## Which strain along [11-20] under uniaxial stress gives Zn (hcp) the wanted Fermi velocity

The goal is the strain along [11-20] under uniaxial stress that brings the Fermi velocity of Zn (hcp) to 13.290 ×10⁵ m/s, with a tolerance of 0.100 ×10⁵ m/s. The runs use r2SCAN in the unnamed plane-wave code. Only the settings 0, +1.2, +2.4 and +3.6 % are available for runs.

A first run at 0 % returns 14.506 ×10⁵ m/s. The first run uses a setting at the end of the available range and gives a value that is too high. Only settings on one side remain, so the next run uses +2.4 %, which gives 13.632 ×10⁵ m/s.

From a linear estimate on the last two points, the target lies at about +3.3 %. The run at the nearest setting, +3.6 %, gives 13.072 ×10⁵ m/s. Both neighbouring settings, +2.4 % and +3.6 %, miss the tolerance, although their results lie on either side of the target of 13.290 ×10⁵ m/s. Of the two, +3.6 % is closer, with 13.072 ×10⁵ m/s. A linear estimate puts the target at about +3.1 %.